Which of 12 crystals of two elements has a density of 3.247 g/cm³, within 0.500 g/cm³? Candidates are calculated one at a time with PBE in the unnamed code. Known mean atomic mass for all candidates:

| candidate | mean atomic mass (u) |
|---|---|
| Ta2Mo (I4/mmm) | 152.62 |
| Ti3B4 (P6/mmm) | 26.69 |
| PbSe (I4_1md) | 143.09 |
| Ge2Sb (I4_1/amd) | 89.01 |
| ZnS (I-43m) | 48.72 |
| Pb2Te (antifluorite) | 180.67 |
| Hg2Se3 (Pm-3m) | 127.62 |
| CuOs (C2) | 126.89 |
| Sc3Cu (I4/mmm) | 49.60 |
| Cd4O3 (P-62m) | 71.09 |
| TiH6 (P6/mmm) | 7.70 |
| GaSb3 (R-3m) | 108.75 |

In earlier results on crystals of two elements, mean atomic masses and densities mostly rise together, a higher mean atomic mass going with a higher density. The search relies on this. Starting with Ge2Sb, the result is 6.426 g/cm³. To lower the result, Sc3Cu is tried, with a lower mean atomic mass of 49.60 u. It gives 3.970 g/cm³. A straight line through the last two results puts the target at a mean atomic mass of about 38.00 u. Of the remaining candidates, ZnS comes nearest (48.72 u) and gives 3.155 g/cm³. This crystal is the one sought, and the search ends.